### Which of the crystals of four elements has the formation energy we want

The task is to find, among 12 crystals of four elements, one with a formation energy of −2.098 eV/atom, give or take 0.080 eV/atom. Candidates are calculated one by one with PBEsol in SIESTA. The table below gives the mean atomic mass, already known, for each of the candidates.

```json
[
  {"candidate": "K2MgZnF6 (Fm-3m)", "mean atomic mass (u)": 28.19},
  {"candidate": "SnPb3Te3Se (P4/mmm)", "mean atomic mass (u)": 150.26},
  {"candidate": "InTlAu2S4 (P222_1)", "mean atomic mass (u)": 105.17},
  {"candidate": "LiAgB2Te4 (I-4)", "mean atomic mass (u)": 80.85},
  {"candidate": "Ag3Pt3SnSb (Pmm2)", "mean atomic mass (u)": 143.66},
  {"candidate": "HfTi2NbSi8 (Pm)", "mean atomic mass (u)": 49.32},
  {"candidate": "K2TiBr2Cl4 (Imm2)", "mean atomic mass (u)": 47.52},
  {"candidate": "Ba2CdHgO4 (P4/mmm)", "mean atomic mass (u)": 81.46},
  {"candidate": "Zr3HfC3N (R3m)", "mean atomic mass (u)": 62.78},
  {"candidate": "BeGaAgS3 (P-1)", "mean atomic mass (u)": 47.13},
  {"candidate": "CoCu2GeTe4 (I-42m)", "mean atomic mass (u)": 96.13},
  {"candidate": "Ba4Bi2PN (Amm2)", "mean atomic mass (u)": 126.53}
]
```

Previous results for crystals of four elements suggest a useful rule: where the mean atomic mass is higher, the formation energy is mostly higher too. The search makes use of this.

We start with K2MgZnF6, which gives −3.075 eV/atom. That is too low, so the next candidate should have a higher mean atomic mass: Zr3HfC3N, with 62.78 u. It gives −1.319 eV/atom. A straight line through the last two results puts the target at a mean atomic mass of about 47.44 u. The nearest of the remaining candidates is K2TiBr2Cl4, at 47.52 u, and it gives −2.056 eV/atom. This crystal is the one the search set out to find.